## ZrSiC2 (P6_3mc): the thickness of a film with (10-10) faces at which a target surface energy is reached

The question is at which thickness of a film with (10-10) faces the surface energy of ZrSiC2 (P6_3mc) reaches 1.171 J/m², within 0.020 J/m². It is answered by PBEsol calculations in Quantum ESPRESSO 7.5. Runs can be performed at the following settings only: 5.7, 8.5, 11.4 and 14.2 Å.

A first run at 5.7 Å gives 1.429 J/m². Too high a value was returned by the first run, made at an extreme setting. This left settings on a single side, of which 8.5 Å was taken next. It gave 1.298 J/m². Since the last step was in the right direction but too small, 11.4 Å is calculated next, yielding 1.160 J/m². The target of 1.171 J/m² is reached within the tolerance. No further settings were tried.